Locating the share of Si replaced by Ge at which SiO2 (P6_3/mmc) reaches a set lattice parameter c

We search for the share of Si replaced by Ge that brings the lattice parameter c of SiO2 (P6_3/mmc) to 9.0494 Å, allowing 0.0300 Å, using PBEsol in the unnamed code. Runs are possible only at 0, 25, 50, 75 and 100 %, so the answer is limited to these settings.

We start at 100 % and obtain 9.1765 Å. Run one was made at the edge of the available settings. Its value was too high, which leaves settings on one side only. Setting 50 % comes next and gives 8.8707 Å. From the last two runs, a linear estimate gives 79 %. At 75 %, the closest available setting, the result is 9.0404 Å. This is within the tolerance, so the search stops here.

The table below lists all runs described above, in the order in which they were made.

| share replaced (%) | c (Å) |
|---|---|
| 100 | 9.1765 |
| 50 | 8.8707 |
| 75 | 9.0404 |